# Search over the share of Ca replaced by Sr for a target Debye temperature of Ca3AsBr3 (Pm-3m)

I wanted to know at which share of Ca replaced by Sr the Debye temperature of Ca3AsBr3 (Pm-3m) would come to 281.3 K, within 3.0 K. This was worked out with PBEsol calculations in Quantum ESPRESSO. Because runs were possible at 0, 33.3, 66.7 and 100 % only, the search was restricted to this set of settings.

The search began at 66.7 %, with a result of 242.1 K. The value was below the target. Since one run could not show the direction, a second run was made at 100 %, which gave 227.9 K. The last step had moved the result away from the target, so the search turned to the other side. The run at 33.3 % gave 259.5 K. The direction was right but the step was too small. A run further on, at 0 %, gave 281.5 K. As this was close enough to 281.3 K, the search was finished. Interpolating between the runs, exactly 281.3 K would have been reached at about 0.3 %.